## Tuning the density of ScAl2Ga3N6 (P31m) by biaxial strain in the (0001) plane

At which biaxial strain in the (0001) plane does the density of ScAl2Ga3N6 (P31m) come to 4.549 g/cm³, within 0.005 g/cm³? We answer this with calculations using PET-OMat-S in UPET 0.3.1. The setup permits runs at -0.5, 0, +0.5 and +1 %. No intermediate or further settings enter the calculation.

At 0 %, the first calculation yields 4.606 g/cm³. The current value is too high. Since stretching a crystal usually lowers its density, the search moves to +1 %, which gives 4.546 g/cm³. The result meets the target of 4.549 g/cm³ within the tolerance, so the search stops here. The runs bracket 4.549 g/cm³, and interpolation places it at approximately +0.950 %.